We seek, among 14 crystals that contain lanthanum, one with an elastic constant C11 of 198 GPa (tolerance 9 GPa). Candidates are calculated one by one with PBE in VASP 6.6.1.

We begin with the mean nearest-neighbour distance of each candidate, known from earlier calculations.

| candidate | mean nearest-neighbour distance (Å) |
|---|---|
| LaS (rock salt) | 2.94 |
| NaCaLaBr6 (P312) | 2.96 |
| LaSe (rock salt) | 3.05 |
| LaScB2O6 (R-3) | 1.57 |
| Li2LaPb (Heusler) | 3.09 |
| LaSc3 (Fm-3m) | 3.30 |
| La2CdS4 (spinel) | 2.71 |
| KLaZr2O6 (Fm-3m) | 2.25 |
| LaSnPb2 (P4/mmm) | 3.48 |
| La3Sn (Cu3Au type) | 3.57 |
| LaYGa2O6 (P-3m1) | 2.02 |
| La2ZnAu (P4/mmm) | 3.27 |
| KLaZr2O6 (P4/mmm) | 2.24 |
| LaGa2BiO6 (R3) | 2.07 |

Earlier results suggest that, for crystals that contain lanthanum, a larger mean nearest-neighbour distance usually comes with a lower elastic constant C11, so we choose accordingly. The calculation for KLaZr2O6 (Fm-3m), taken first, gives 319 GPa. The value is too high. Moving to a larger mean nearest-neighbour distance, LaSe (3.05 Å) gives 170 GPa. From the last two results, a straight line places the target at about 2.90 Å in mean nearest-neighbour distance. We take LaS (2.94 Å) and obtain 194 GPa. This is the crystal we were looking for, so the search ends here.